**MnPt (P4/mmm): mean nearest-neighbour distance as controlled by shear strain between [100] and [001]**

Using PBE in VASP, the shear strain between [100] and [001] was adjusted from run to run to bring the mean nearest-neighbour distance of MnPt (P4/mmm) to 2.7056 Å, within 0.0020 Å. The available settings are limited to 0, +1.5, +3 and +4.5 %.

A first calculation at 0 % returns 2.7192 Å.

The first run used a setting at one end of the available range, and its value was too high. Only settings on one side therefore remain, and the next is +1.5 %, which gives 2.7048 Å.

The value is accepted, being within the tolerance, and the search ends.

For exactly 2.7056 Å, interpolation between runs gives a setting of about +1.42 %.